### Control of the density of states near the Fermi level of La2Zn3Ni4Ge3 (P6/mmm) by the biaxial strain in the (0001) plane

Which biaxial strain in the (0001) plane gives La2Zn3Ni4Ge3 (P6/mmm) a density of states near the Fermi level of 0.520 states/eV per atom, within 0.004 states/eV per atom? Runs with PBEsol in VASP 6.6.1 settle the question. Calculations are available only at the following settings: -2.4, -1.2, 0, +1.2 and +2.4 %.

A first run is made at +1.2 %. It gives 0.562 states/eV per atom.

A second run is needed to find the direction, since the value is too high. At +2.4 % it gives 0.584 states/eV per atom.

A straight line through the two latest runs gives about -1.1 %. Rounded to the nearest setting, -1.2 %, the run yields 0.522 states/eV per atom.

The result meets the target of 0.520 states/eV per atom within the tolerance, so no further run is needed. The search took three runs.

All runs, in the order performed, are collected in the table below.

\begin{tabular}{lr}
\hline
strain (\%) & DOS within 0.4 eV of the Fermi level (states/eV per atom) \\
\hline
1.2 & 0.562 \\
2.4 & 0.584 \\
-1.2 & 0.522 \\
\hline
\end{tabular}